Search over strain along [001] under uniaxial stress for a set uniaxial stress of InTlCu2Se4 (I-4)

The uniaxial stress of InTlCu2Se4 (I-4) should come to -0.7 GPa (tolerance 0.1 GPa). The strain along [001] under uniaxial stress is varied, and each setting is calculated with PBE in GPAW. Calculations are limited to -2.4, -1.2, +1.2 and +2.4 %.

First run at +2.4 %: 0.8 GPa.
More stretching needs more tensile stress. With the value too high, that points to -1.2 % as the next setting. Result: -0.4 GPa.
On a linear estimate the target lies at about -2.1 %. The closest setting that can be run is -2.4 %: -0.7 GPa.
This meets the target of -0.7 GPa. Search ends.